**Finding the biaxial strain in the (001) plane that gives SiGe3O8 (Immm) a chosen mean nearest-neighbour distance**

We look for the biaxial strain in the (001) plane that brings the mean nearest-neighbour distance of SiGe3O8 (Immm) to 1.870 Å within 0.004 Å, using PBEsol in GPAW. Runs are possible at -3, -1.5, 0, +1.5 and +3 %, and at no other setting.

At 0 %, the first calculation yields 1.837 Å.

The current result is too low. We use the fact that stretching a crystal usually moves its atoms apart and choose +1.5 % as the next setting. This run gives 1.858 Å.

A straight line through the last two runs reaches the target at about +2.4 %. The nearest available setting, +3 %, gives 1.877 Å.

Neither +1.5 % nor +3 % gives a result within the tolerance, although the target 1.870 Å lies between them and no setting exists in between. The best available choice is +3 %, with 1.877 Å. A linear estimate puts the target near +2.4 %.

The table lists every run described above, in the order in which we make them.

| strain (%) | mean nearest-neighbour distance (Å) |
|---|---|
| 0 | 1.837 |
| 1.5 | 1.858 |
| 3 | 1.877 |